Finding the strain along [100] under uniaxial stress that gives Hf3Nb2Mo3N8 (Pm) a chosen mean nearest-neighbour distance

We want to find the strain along [100] under uniaxial stress at which the mean nearest-neighbour distance of Hf3Nb2Mo3N8 (Pm) comes to 2.2090 Å, to within 0.0005 Å, and use PBEsol calculations in SIESTA 5.4.2 for this purpose. It is worth keeping in mind that the runs are limited to a fixed set of settings, namely -1.5, 0, +1.5 and +3 %.

The search begins at 0 %, where the value is 2.2037 Å. As stretching a crystal usually moves its atoms apart, and the present value is too low, the search moves towards +1.5 %. With this setting we obtain 2.2073 Å. The direction is right, but the target has not been reached. The next run, at +3 %, yields 2.2088 Å. Since this lies within the tolerance, no further runs are needed. In total the search took three runs.